Of 10 crystals of space group Fd-3m, one with a density of 3.1 g/cm³, within 0.2 g/cm³, is sought. Each candidate is calculated in turn with PBEsol in VASP 6.6.1.

The table gives the known mean atomic mass of each candidate.

| candidate | mean atomic mass (u) |
|---|---|
| GaInAs2 | 83.60 |
| PbSnS2 | 97.51 |
| LiZn | 36.16 |
| WS2 | 82.65 |
| Li2BrCl | 32.31 |
| Ta2Pb2O7 | 80.75 |
| Cd2As2O7 | 44.24 |
| ScAl | 35.97 |
| YScN2 | 40.47 |
| Al3S4 | 29.88 |

The choice is guided by earlier results for crystals of space group Fd-3m, in which those with a higher mean atomic mass mostly also have a higher density.

The first candidate is Al3S4. Its density: 2.8 g/cm³.

The result falls short of the target. Next: Li2BrCl, whose mean atomic mass is higher (32.31 u). Result: 3.0 g/cm³.

This meets the target of 3.1 g/cm³, so the search ends with this crystal.